We search 9 crystals that contain silicon for one with a net spin moment per atom of 1.158 μB, within 0.050 μB, and calculate each candidate in turn with PBE in SIESTA 5.4.2. Previous calculations supply the mean nearest-neighbour distance for all candidates. We list them here.

```
candidate              mean nearest-neighbour distance (Å)
Co7SiGe (P3m1)                                      2.3788
MnCoNiSi (F-43m)                                    2.4615
CoNi2RuSi4 (Pm)                                     2.3288
SrTi2Si2 (P-3m1)                                    2.7233
VPtSi (half-Heusler)                                2.5227
PdMoSi (half-Heusler)                               2.5693
MnHgSi (half-Heusler)                               2.7069
VCo4Si10 (I4/mmm)                                   2.3396
VNiSi (half-Heusler)                                2.3749
```

The choice of candidates follows earlier results for crystals that contain silicon, in which those with a larger mean nearest-neighbour distance mostly show a larger net spin moment per atom.

We begin with Co7SiGe and obtain a net spin moment per atom of 1.013 μB. We need a higher result, so we take MnCoNiSi, with a larger mean nearest-neighbour distance of 2.4615 Å. The calculation gives 1.191 μB. That hits the target: MnCoNiSi gives 1.191 μB, and the search ends after two runs.